For 12 films with (11-20) faces, the electron affinity is not yet known. The crystal that reaches 3.443 eV, within 0.090 eV, is located by calculating the candidates successively with PBE in GPAW 26.7.0. The crystal structures had previously been relaxed with PBEsol, and these calculations were made on the relaxed structures.

Previous calculations have established the band gap of all candidates. The values are collected in the table that follows.

```
candidate	crystal structure	film	band gap (eV)
AlInSbAs(11-20)	R3m	8.6 Å	0.9
InAlN2(11-20)	P3m1	6.6 Å	1.2
GaP(11-20)	wurtzite	5.7 Å	1.1
ZnHgSe2(11-20)	P3m1	4.1 Å	2.2
Na3YCl6(11-20)	R-3	14.1 Å	4.4
Ga2AsP(11-20)	R3m	5.9 Å	0.3
AlGaSbAs(11-20)	P3m1	8.3 Å	1.0
GaIn2N3(11-20)	P3m1	5.1 Å	0.6
AlIn2As3(11-20)	P3m1	4.2 Å	1.7
Cd2PI(11-20)	P3m1	10.9 Å	1.0
Al2GaP3(11-20)	P3m1	5.8 Å	0.4
KMgAs(11-20)	P6_3mc	8.9 Å	0.6
```

Among films with (11-20) faces, a larger band gap has generally gone together with a smaller electron affinity in earlier results, and the search makes use of this.

For AlInSbAs(11-20), the first candidate, the calculation yields 4.001 eV.

This is too high, so a crystal with a larger band gap is taken next: AlIn2As3(11-20), whose band gap is 1.7 eV. It gives 3.429 eV.

This crystal therefore meets the requirement, and the search ends.